Search for the biaxial strain in the (010) plane that brings the minimum direct gap of Al2InP3 (Pmm2) to 1.016 eV, within 0.030 eV, using PBE calculations in VASP. We are restricted to -3.6, -2.4, -1.2 and 0 %. Any other setting cannot be run.

First run at 0 %: 1.600 eV. An end setting was used first and its value is too high. Only one side is left to search, and −2.4 % comes next, with 1.260 eV. Drawing a straight line through the last two points puts the target near −4.1 %. The closest setting on offer is −3.6 %. Result: 1.010 eV. This is close enough to 1.016 eV, so the search ends here, after three runs.